## Finding the pressure that gives Mo (bcc) a chosen density

Which pressure gives Mo (bcc) a density of 10.546 g/cm³, within 0.010 g/cm³? We find out by calculation with PBEsol in GPAW. Only the settings 0, 1.5, 3 and 4.5 GPa are open to us.

We begin at 0 GPa. The result is 10.411 g/cm³. So far the value is too low. We know that pressure raises the density. The search therefore moves to 3 GPa. The result is 10.523 g/cm³.

The last step went the right way but not far enough. So the next run is at 4.5 GPa, further on. It gives 10.577 g/cm³. The target of 10.546 g/cm³ is bracketed by 3 GPa and 4.5 GPa. There is no setting between these two. Neither result is within the tolerance. We report 3 GPa as closest, with 10.523 g/cm³. A straight line between the two results hits the target at roughly 3.6 GPa.